I need the biaxial strain in the (11-20) plane at which Al2SbAs (R3m) has a density of 4.042 g/cm³, with a tolerance of 0.010 g/cm³. To find it I ran TPSS calculations in VASP at several settings. Only the following settings can be run: -2, -1, 0, +1 and +2 %.

The first run, at 0 %, gives 3.928 g/cm³. The value so far is too low. Since stretching a crystal usually lowers its density, I moved to −1 %, which gave 3.983 g/cm³. A linear estimate from the last two points puts the target near −2.1 %. I ran the closest setting, −2 %, and got 4.037 g/cm³. That meets the target within tolerance. I ended the search after three runs.

All runs from the steps above appear below in chronological order.

| strain (%) | density (g/cm³) |
|---|---|
| 0 | 3.928 |
| −1 | 3.983 |
| −2 | 4.037 |